Task: find which of 15 crystals of two elements has a minimum direct gap of 1.132 eV, within 0.200 eV. Minimum direct gap is calculated one candidate at a time with PBE+D2 in Quantum ESPRESSO. The candidates, with their known mean atomic mass:

| candidate | structure | mean atomic mass (u) |
|---|---|---|
| Li2Te | antifluorite | 47.2 |
| SrCl2 | fluorite | 52.8 |
| MoTe2 | P6_3/mmc | 117.0 |
| SnO2 | Fd-3m | 50.2 |
| ZrS2 | CdI2 type | 51.8 |
| Si5Ge3 | P-43m | 44.8 |
| SrH2 | fluorite | 29.9 |
| SrF2 | fluorite | 41.9 |
| SiC | zinc blende | 20.0 |
| CuI | P-3m1 | 95.2 |
| GeO2 | Fd-3m | 34.9 |
| TiO2 | Fd-3m | 26.6 |
| Rb2Te | antifluorite | 99.5 |
| MgCl2 | R-3m | 31.7 |
| TiO2 | P3_221 | 26.6 |

For crystals of two elements, earlier results link a higher mean atomic mass to a smaller minimum direct gap in most cases. This trend guides which candidate comes next. The first candidate is Rb2Te, with a minimum direct gap of 2.214 eV. The value is too high. MoTe2, whose mean atomic mass is higher at 117.0 u, gives 1.019 eV. MoTe2 gives 1.019 eV, which meets 1.132 eV. Total: two runs.